Among 16 crystals of space group Pnnm, we search for one with a volume per atom of 19.96 Å³, within 0.70 Å³, calculating each candidate in turn with PBE in VASP.

The mean atomic mass of every candidate is already known, as the table below lists.

| candidate | mean atomic mass (u) |
|---|---|
| BBi2 | 142.92 |
| MnO2 | 28.98 |
| CaB3 | 18.13 |
| Ge2S | 59.11 |
| Si2C | 22.73 |
| PtF2 | 77.69 |
| Pd2Br | 97.58 |
| Pt2Se | 156.38 |
| Ti2C | 35.91 |
| Rb2Sn | 96.55 |
| CrN2 | 26.67 |
| LiSi2 | 21.04 |
| Li2P | 14.95 |
| RuP2 | 54.34 |
| PdCl4 | 49.64 |
| Sn2F | 85.47 |

In earlier results for crystals of space group Pnnm, candidates whose mean atomic mass is higher mostly have a volume per atom that is larger. This guides which one the search tries.

CaB3 goes first, with a volume per atom of 13.36 Å³. That is too low, so we pick a crystal with a higher mean atomic mass: Ti2C, with 35.91 u. It gives 13.24 Å³. The result for Ti2C moves away from the target, against the rule of thumb, so the mean atomic mass is not all that counts. The search continues. To raise the value, we try RuP2, with a mean atomic mass of 54.34 u, which is higher. It returns 14.69 Å³. Since the value lies below the target, we choose PtF2 for its higher mean atomic mass, 77.69 u. Its result is 14.66 Å³. PtF2 goes the wrong way, which shows that the mean atomic mass alone does not decide the outcome. We carry on. Since the value lies below the target, we choose Pd2Br for its higher mean atomic mass, 97.58 u. Its result is 19.59 Å³. With that, the search finds its crystal and ends.